**Which thickness of a film with (110) faces gives NiCu (P4/mmm) the mean nearest-neighbour distance we want**

Take NiCu (P4/mmm). Which thickness of a film with (110) faces gives it a mean nearest-neighbour distance of 2.46 Å, to within 0.01 Å? We'll find out by running PBE in VASP. The choices are 3.5, 7.1, 10.6 and 14.2 Å. Those are the only settings we can run.

Start with 14.2 Å. It comes out at 2.49 Å. The first run used the extreme setting. Its value came out too high. That leaves one direction. We try 7.1 Å and get 2.46 Å. This one is within the tolerance. So we are finished. It took two runs.